Which of 12 crystals of space group P-3m1 that contain nitrogen has a density of 5.8 g/cm³, within 0.2 g/cm³? The density is calculated for one candidate at a time with PET-OMat-S in UPET 0.3.1.

The mean atomic mass of each candidate is already known and is listed below.

```
candidate,mean atomic mass (u)
NbCrRu4N6,53
TiVN2,32
HfMoN2,76
Mn4Sn2CN,60
ZrCr2N3,40
Nb2SiN3,43
ZrAlN2,37
TaRuN2,78
WMo3N4,66
ZrMoN2,54
VCo2N3,35
HfRuN2,77
```

Among crystals of space group P-3m1 that contain nitrogen, a higher mean atomic mass has mostly gone with a higher density in earlier results. This trend guides the choice of candidates.

The first crystal to be calculated is ZrMoN2, and the result is 8.0 g/cm³.

To bring the value down, the next candidate should have a lower mean atomic mass. The choice is ZrAlN2, at 37 u, which gives 5.7 g/cm³.

With this result inside the tolerance, the crystal is identified, and the workflow stops after two runs.